This section finds the biaxial strain in the (0001) plane at which the strain normal to the plane of ZnCd5S6 (P3m1) comes to 0.398 %, within 0.090 %, using calculations with PBEsol in the unnamed plane-wave code. Calculations are available only at -1, -0.5, +0.5 and +1 %.

A first run at -1 % yields 0.865 %.

So far the value is too high. It is known that a crystal that is stretched in a plane usually gets thinner across it, and this points to -0.5 % as the next setting. The calculation there gives 0.434 %.

Since the value is now within the tolerance, no further runs are needed. The search took two runs in all.